Which strain along [010] under uniaxial stress puts the density of Y6ScGaN8 (C2/m) at 5.80 g/cm³, within 0.01 g/cm³? Calculations with PET-OMat-S+D3(BJ) in UPET 0.3.1 settle it. Runs are only available at -3, -1.5, 0, +1.5 and +3 %.

Starting at 0 %: 5.88 g/cm³.

Since stretching a crystal usually lowers its density and the value so far is too high, +1.5 % is the next setting to try. It gives 5.84 g/cm³.

The last two runs, joined by a straight line, put the target near +3.0 %. The closest available, +3 %, gives 5.80 g/cm³.

That meets the target of 5.80 g/cm³ within the tolerance, so no further runs are needed.